To find, among 11 crystals that contain gallium, the one with an effective electron mass of 0.17 mₑ, within 0.01 mₑ, I calculated the candidates one by one using LDA in SIESTA.

For each candidate, the minimum direct gap is known from earlier calculations. Here they are:

\begin{tabular}{lrr}
\hline
candidate & structure & minimum direct gap (eV) \\
\hline
YSc2GaN4 & C2/m & 1.03 \\
AlGaIn3N5 & R3m & 0.44 \\
GaInS2 & R3m & 0.90 \\
Y3Sc2Ga3N8 & Cm & 1.40 \\
YScGaN3 & P3m1 & 1.67 \\
AlGaIn2N4 & R3m & 0.54 \\
GaBAsN & P-6m2 & 0.71 \\
Ga2CuAgO4 & P-6m2 & 1.29 \\
GaAgSeS & Cc & 0.68 \\
Mg3Ga2Cl2O5 & I4/mmm & 2.25 \\
Li2GaBiO4 & P-3m1 & 2.27 \\
\hline
\end{tabular}

Earlier results for crystals that contain gallium show that those with a larger minimum direct gap mostly have a larger effective electron mass, and I used this to guide the choice.

My first choice was Y3Sc2Ga3N8, and its effective electron mass turned out to be 0.87 mₑ. To bring the value down, the next candidate needed a smaller minimum direct gap, so I took AlGaIn3N5 (0.44 eV), which gave 0.08 mₑ. From a straight line through the last two results I estimated a minimum direct gap of about 0.55 eV, and AlGaIn2N4, at 0.54 eV, was the closest one still untried. Its result was 0.10 mₑ. Being too low, the result pointed to a crystal with a larger minimum direct gap. That was GaBAsN, at 0.71 eV, with a result of 0.17 mₑ. That makes this crystal the one being looked for, and the search stops here.